The task is to find which of 11 crystals that contain sodium has a minimum direct gap of 1.090 eV, within 0.200 eV. The minimum direct gap is calculated with r2SCAN+D3(BJ) in GPAW, one candidate at a time. The geometry of each crystal comes from an earlier relaxation with r2SCAN, which is a different method from the one used here.

The following table lists the known mean atomic mass of every candidate.

| candidate | mean atomic mass (u) |
|---|---|
| Na2SiO3 (Cmc2_1) | 20.34 |
| NaN3 (R-3m) | 16.25 |
| CsNa2Bi (Heusler) | 96.97 |
| NaAlS2 (I-42d) | 28.52 |
| Na2HgI4 (I-4) | 107.74 |
| NaHF2 (R-3m) | 15.50 |
| NaSbS2 (C2/c) | 52.22 |
| Na2S3 (Cmc2_1) | 28.43 |
| Na2SrGeS4 (I-42m) | 41.81 |
| NaMg2AlTe4 (I-42m) | 76.12 |
| NaH (rock salt) | 12.00 |

For crystals that contain sodium, previous results indicate that the mean atomic mass and the minimum direct gap tend to move in opposite directions, those with a higher mean atomic mass mostly having a smaller minimum direct gap. We use this to pick candidates. For Na2SrGeS4, the first candidate, the calculation gives a minimum direct gap of 2.930 eV. This is too high, so the next candidate should have a higher mean atomic mass: NaSbS2, with a mean atomic mass of 52.22 u. It gives 1.171 eV. Its result lies within the tolerance of the target, so this is the crystal sought, found after two runs.